**Finding the share of F replaced by H that gives LiF (rock salt) the wanted shear modulus**

Using PET-OMAD-S in UPET, we search for the share of F replaced by H that gives LiF (rock salt) a shear modulus of 54.02 GPa, within 0.70 GPa. Calculations were possible only at 0, 33.3, 50, 83.3 and 100 %.

The first run, at 0 %, gives 56.11 GPa.
Because the starting setting was already at the edge of the range, a result that is too high leaves the search with only one direction to move in. Trying 50 % next gives 51.89 GPa.
Going by a straight line through the last two runs, the target lies at about 25 %. So the next run is at 33.3 %, the nearest possible setting, which gives 54.45 GPa.
That is close enough to the target of 54.02 GPa, and the search stops after three runs.